A crystal with an effective hole mass of 0.324 mₑ, within 0.030 mₑ, is sought among 12 crystals that contain iodine. One candidate at a time is calculated with LDA in SIESTA.

Previous calculations give the minimum direct gap of all candidates. They are shown in the following table.

| candidate | structure | minimum direct gap (eV) |
|---|---|---|
| MgScSe2I | I-4m2 | 1.765 |
| NaBiPI | R3m | 1.327 |
| MgScTe2I | I-4m2 | 0.792 |
| Sr2IBr3 | P-6m2 | 3.164 |
| NaTlI2 | P4/mmm | 2.164 |
| Be2SbI | P3m1 | 0.764 |
| Be2PI | P3m1 | 2.964 |
| InI | Cmcm | 0.916 |
| TiZnI6 | R-3 | 0.456 |
| Zn2PI | P3m1 | 0.890 |
| LiTlI2 | P4/mmm | 1.731 |
| Ag2ICl | P3m1 | 0.835 |

For crystals that contain iodine, earlier results link the minimum direct gap to the effective hole mass. Those with a larger minimum direct gap mostly have a larger effective hole mass. The search makes use of this trend.

The first calculation, for MgScTe2I, gives 0.900 mₑ. This result is too high, so the next candidate should have a smaller minimum direct gap. It is TiZnI6, with a minimum direct gap of 0.456 eV, and gives 0.320 mₑ. This crystal meets the target within the tolerance. The search is complete.